# Search for the strain along [1-100] under uniaxial stress that gives Zr3Hf2N5 (R-3m) a target transverse strain

At which strain along [1-100] under uniaxial stress does the transverse strain of Zr3Hf2N5 (R-3m) come to -0.3 %, within 0.1 %? Calculations with PBEsol, run in VASP 6.6.1, are used to answer this. Runs are restricted to the settings -2.4, -1.2, +1.2 and +2.4 %.

A first run at +2.4 % gives -0.7 %.

So far the result is too low. It is known that a crystal that is stretched in one direction usually shrinks across it. The next setting was therefore +1.2 %, which gave -0.3 %. The target is reached within the tolerance, and the search is stopped.